Finding the share of Al replaced by Ga that gives AlCdSbTe (R3m) a chosen lattice parameter a

The goal here is to find the share of Al replaced by Ga at which AlCdSbTe (R3m) has a lattice parameter a of 7.718 Å, within 0.001 Å. We answer this with PET-MAD-S 1.6, using UPET 0.3.1. The set of allowed settings is limited to 0, 33.3, 66.7 and 100 %.

The search begins with a run at 100 %, which gives 7.714 Å.

The first run used a setting at one end of the range, and its value came out too low. Only settings on one side remain, so the next run uses 33.3 %. It gives 7.724 Å.

A straight line through the last two runs reaches the target at about 73 %. The nearest available setting is 66.7 %, which gives 7.718 Å.

The run at 66.7 % gives 7.718 Å, which is close enough to 7.718 Å. In total, the search took three runs.

Here is an overview of all the runs, given in the same order as they were made.

<table>
<tr><th>share replaced (%)</th><th>a (Å)</th></tr>
<tr><td>100</td><td>7.714</td></tr>
<tr><td>33.3</td><td>7.724</td></tr>
<tr><td>66.7</td><td>7.718</td></tr>
</table>